Locating a prescribed volume per atom within crystals of space group P4/mmm

Target: a volume per atom of 14.14 Å³, within 0.60 Å³. Candidates: 11 crystals of space group P4/mmm. Method: r2SCAN in VASP, one candidate per run. The candidates and their known mean atomic masses:

| candidate | mean atomic mass (u) |
|---|---|
| RbNb4O5F | 50.55 |
| KYZr2O6 | 40.64 |
| Zr3GeO8 | 39.52 |
| PtPb3TeSe3 | 147.65 |
| VPd | 78.68 |
| KYHf2O6 | 58.10 |
| ZnRu2Ge | 85.04 |
| La2MgSiO6 | 42.62 |
| NaLiTa2O6 | 48.78 |
| KYTi2O6 | 31.97 |
| Cs2AlAuI6 | 125.12 |

For crystals of space group P4/mmm, earlier results link a higher mean atomic mass to a larger volume per atom in most cases. Candidates are chosen with this in mind.

The calculation for KYHf2O6 comes first and yields 13.35 Å³.

The result falls short of the target. Next comes VPd, whose mean atomic mass is higher at 78.68 u. Result: 13.92 Å³.

With this result inside the tolerance, the crystal is identified and the search is complete after two runs.